Using VASP 6.6.1 with PBEsol, we change the biaxial strain in the (010) plane for TaNbO5 (Pmc2_1) until its band gap lies within 0.01 eV of 2.74 eV. Runs can be done only at -1.2, 0, +1.2 and +2.4 %.

We start at 0 % and obtain 2.69 eV. Since one run cannot tell which way raises the value, the next run is at +2.4 %, giving 2.59 eV.

The linear estimate from the last two runs is about -1.2 %, so the next run is at -1.2 %, the closest available setting: 2.74 eV. The result is close enough to 2.74 eV, and the search ends here.